**Searching crystals that contain aluminium for a target effective hole mass**

Which of 10 crystals that contain aluminium has an effective hole mass of 0.9 mₑ, within 0.1 mₑ? We calculate the effective hole mass for one candidate at a time with PBEsol in SIESTA. All structures had been relaxed beforehand with PBE. For each candidate the band gap is already known from previous calculations, as shown below.

```
candidate          band gap (eV)
ScAl2BiO6 (R3)             2.640
ScAl2BN4 (P3m1)            2.302
TaAlSi2O8 (I-4m2)          3.589
ScAl2BAs4 (P3m1)           0.307
AlGa2InP4 (Cm)             1.175
ScAl2BP4 (P3m1)            0.785
LaLuAl2O6 (I-42m)          3.784
Sc3Al3In2N8 (Pm)           1.778
Y2Al5BN8 (P3m1)            1.588
Al5InAs3P3 (P1)            1.388
```

For crystals that contain aluminium, earlier results link a larger band gap to a larger effective hole mass in most cases. The choice of candidates follows this rule.

Starting with ScAl2BAs4, we get 0.4 mₑ. We need a higher value and therefore a larger band gap. The next candidate, Al5InAs3P3 (1.388 eV), yields 0.3 mₑ. The result for Al5InAs3P3 moved away from the target, against the rule of thumb. The band gap is therefore not all that counts, and the search goes on. Since the value is below the target, the next choice is ScAl2BiO6, whose band gap is larger at 2.640 eV. The result is 1.7 mₑ. A straight line through the last two results puts the target at a band gap of about 1.925 eV. Of those left, Sc3Al3In2N8 comes nearest (1.778 eV), and it gives 0.7 mₑ. The last two results, joined by a straight line, point to a band gap near 1.950 eV. Running ScAl2BN4, whose band gap of 2.302 eV is the nearest among those left, gives 1.0 mₑ. This crystal meets the target of 0.9 mₑ, and the search stops here.